### Searching among crystals that contain cadmium for a target band gap

Task: among 11 crystals that contain cadmium, find one with a band gap of 1.782 eV to within 0.090 eV. Candidates are calculated one after another with TASK in GPAW. Before these calculations, all structures had been relaxed with r2SCAN. Known mean atomic mass values for the candidates:

```
candidate           mean atomic mass (u)
Ga2CdSnAs4 (I-42m)                 83.78
CdS (wurtzite)                     72.23
ZnCd4Se2S3 (Imm2)                  76.91
Mg7Zn2CdSe4S6 (P1)                 46.08
CdSe (zinc blende)                 95.69
In2CdSnAs4 (I-42m)                 95.06
Mg5CdO6 (P4/mmm)                   27.49
Cd4TeSe2S (Cm)                     95.91
Zn2CdTeSe2 (P3m1)                  88.12
CdP2 (P2_1/c)                      58.12
Zn3CdSe4 (Pmm2)                    78.05
```

For crystals that contain cadmium, past results show mean atomic mass and band gap mostly moving in opposite directions: a higher mean atomic mass, a smaller band gap. That steers the search.

The first run is CdSe, giving 1.934 eV. The last result is above the target, so the search moves to a higher mean atomic mass. Cd4TeSe2S, with 95.91 u, gives 1.758 eV. This one fits 1.782 eV within the tolerance, so the search ends here after two runs.